Target: a formation energy of −1.970 eV/atom within 0.100 eV/atom, among 10 crystals that contain zirconium. Each candidate is calculated in turn with PBEsol in VASP.

The table lists the mean nearest-neighbour distance of each candidate, as obtained in earlier calculations.

| candidate | mean nearest-neighbour distance (Å) |
|---|---|
| ZrZnNi4 (F-43m) | 2.49 |
| ZrTi5N6 (P-3m1) | 2.12 |
| KLaZrBiO6 (F-43m) | 2.25 |
| Ba2ZrSnO6 (P4/mmm) | 2.24 |
| ZrTi2Si3O12 (P1) | 1.68 |
| ZrHfNb4 (F-43m) | 2.89 |
| Zr4HfS10 (I4/m) | 2.66 |
| La4ZrSi2O12 (R-3) | 1.96 |
| ZrGeO4 (Pc) | 1.87 |
| Zr2VN3 (Immm) | 2.18 |

For crystals that contain zirconium, earlier results link a larger mean nearest-neighbour distance mostly to a higher formation energy. The search uses this to choose candidates.

For ZrGeO4, the first candidate, the formation energy is −2.640 eV/atom. Too low. Next is ZrTi5N6, whose mean nearest-neighbour distance is larger at 2.12 Å, giving −1.927 eV/atom. This crystal meets the target −1.970 eV/atom within the tolerance and ends the search after two runs.